Among 11 films that contain selenium, a crystal with a minimum direct gap of 0.691 eV, within 0.080 eV, is sought. The candidates are calculated individually with PBEsol in the unnamed code.

Previous calculations give the following mean nearest-neighbour distances for the candidates.

\begin{tabular}{lrrr}
\hline
candidate & crystal structure & film & mean nearest-neighbour distance (Å) \\
\hline
Be3CdSeS3(11-20) & R3m & 3.6 Å & 2.079 \\
CdHgTeSe(11-20) & R3m & 6.7 Å & 2.645 \\
Zn4CdTe4Se(100) & Imm2 & 8.6 Å & 2.536 \\
HfTiSe4(010) & Pc & 12.9 Å & 2.558 \\
Mg2Cd2HgTeSe4(100) & C2 & 4.8 Å & 2.528 \\
ZnHg3Te2Se2(010) & Cm & 4.4 Å & 2.537 \\
Zn5TeSe2S2(100) & Imm2 & 6.0 Å & 2.360 \\
Zn5Se2S3(11-20) & R3m & 3.9 Å & 2.263 \\
InCuSe2(110) & I-42d & 4.1 Å & 2.418 \\
InHgPSe(11-20) & R3m & 10.5 Å & 2.519 \\
Cd3SeS2(11-20) & P-3m1 & 3.9 Å & 2.495 \\
\hline
\end{tabular}

Previous calculations on films that contain selenium show that a smaller minimum direct gap is mostly found together with a larger mean nearest-neighbour distance. The next candidate is chosen with this in mind.

1. Calculation begins with Zn5TeSe2S2(100), which gives 1.487 eV.
2. The last value being too high, InHgPSe(11-20) follows, with a larger mean nearest-neighbour distance of 2.519 Å. It returns 0.769 eV.

This is the crystal that was sought, and the search ends here.